Screening crystals of space group Immm by maximum zone-centre phonon frequency without LO shift

Target: a maximum zone-centre phonon frequency without LO shift of 588.72 cm⁻¹, within 10.00 cm⁻¹. Candidates: 11 crystals of space group Immm. Each is calculated in turn with PET-OMat-S in UPET. Earlier calculations give the bulk modulus of each candidate:

\begin{tabular}{lr}
\hline
candidate & bulk modulus (GPa) \\
\hline
KNa2Cl3 & 19.69 \\
TaNbSi2 & 165.16 \\
AlCoCu2 & 149.62 \\
CoPt2Si6 & 154.49 \\
Ni4PdSi10 & 144.02 \\
Hf4NbN5 & 260.74 \\
Ni2RuSi6 & 158.58 \\
Y4InN5 & 148.71 \\
Ti2CrN3 & 241.04 \\
HfTi4N5 & 262.44 \\
Mg2ZnTeSe2 & 55.27 \\
\hline
\end{tabular}

Among crystals of space group Immm, a higher bulk modulus has mostly gone with a higher maximum zone-centre phonon frequency without LO shift in earlier results. The choice follows this trend. The first candidate is TaNbSi2, with a maximum zone-centre phonon frequency without LO shift of 378.17 cm⁻¹. Too low. Next comes HfTi4N5, with a higher bulk modulus of 262.44 GPa. Result: 584.17 cm⁻¹. With 584.17 cm⁻¹, HfTi4N5 meets the target of 588.72 cm⁻¹.